Using r2SCAN in GPAW, I vary the biaxial strain in its plane until the minimum optical phonon frequency of WS2 (single layer) is 296.2 cm⁻¹ to within 0.4 cm⁻¹. I can only run the calculations at -0.8, 0, +0.8 and +1.6 %.

Starting at +0.8 %, I get 291.1 cm⁻¹. That is too low, and one run does not tell me which way to go, so I made a second run at 0 %. It gives 293.8 cm⁻¹. The linear estimate from the last two runs is about −0.71 %. I used −0.8 %, the closest setting, and got 296.3 cm⁻¹. That matches 296.2 cm⁻¹ within tolerance. Done.

All runs from this entry, in the order I carried them out, are in the table below.

```
strain (%)  min. optical phonon at Γ (cm⁻¹)
0.8                                   291.1
0                                     293.8
−0.8                                  296.3
```